### Which biaxial strain in the (001) plane gives Ca2SeSO6 (Pmn2_1) the wanted density

To find the biaxial strain in the (001) plane at which the density of Ca2SeSO6 (Pmn2_1) is 3.273 g/cm³, within 0.004 g/cm³, I ran a series of calculations with PET-OMat-S+D3(BJ) in UPET. I should add that I can only run the calculations at 0, +1.2, +2.4 and +3.6 % and at nothing in between.

The first run, at 0 %, gave 3.361 g/cm³. The value so far was too high, and since stretching a crystal usually lowers its density, the next setting had to lie on the side that corrects this. I chose +2.4 %, which gave 3.301 g/cm³. A straight line through the last two runs reaches the target at about +3.5 %, and the nearest setting available is +3.6 %, which gave 3.272 g/cm³. Since this lies within the tolerance, the search was complete after three runs.